Which of 11 films with (10-10) faces that contain germanium has a work function of 4.755 eV, within 0.030 eV? Candidates are calculated one at a time with PBEsol in VASP 6.6.1.

Earlier calculations provide the mean nearest-neighbour distance for all candidates, as listed below.

\begin{tabular}{lrrr}
\hline
candidate & crystal structure & film & mean nearest-neighbour distance (Å) \\
\hline
Pt2Ge(10-10) & P-62m & 11.7 Å & 2.4755 \\
Cd3Au3Ge2Sn4(10-10) & – & 12 Å, Ge at the surface & 2.7415 \\
ZnGeN2(10-10) & R-3m & 4.3 Å & 1.9308 \\
MnPdGe(10-10) & P-62m & 10.2 Å & 2.5342 \\
Sc2ZnAgGe2(10-10) & – & 8 Å, Zn at the surface & 2.6494 \\
Pd6Si2Ge(10-10) & P-62m & 22.7 Å & 2.4353 \\
Pd2Ge(10-10) & P-62m & 5.8 Å & 2.4800 \\
Rh7Ge2Pb5(10-10) & – & 11 Å, Ge at the surface & 2.5901 \\
Fe5Ge3Pb2(10-10) & – & 7 Å, Pb at the surface & 2.4463 \\
In3Ni5Ge2(10-10) & – & 8 Å, Ge at the surface & 2.5156 \\
Fe5Si2Ge3(10-10) & – & 7 Å, Si at the surface & 2.3648 \\
\hline
\end{tabular}

The choice was guided by earlier results for films with (10-10) faces that contain germanium, in which a larger mean nearest-neighbour distance mostly comes with a smaller work function.

The first calculation is for Cd3Au3Ge2Sn4(10-10) and gives 4.335 eV. Too low a value calls for a smaller mean nearest-neighbour distance. The next candidate, Pd2Ge(10-10) with 2.4800 Å, gives 4.744 eV. Since the result agrees with 4.755 eV, this crystal is the one that was looked for.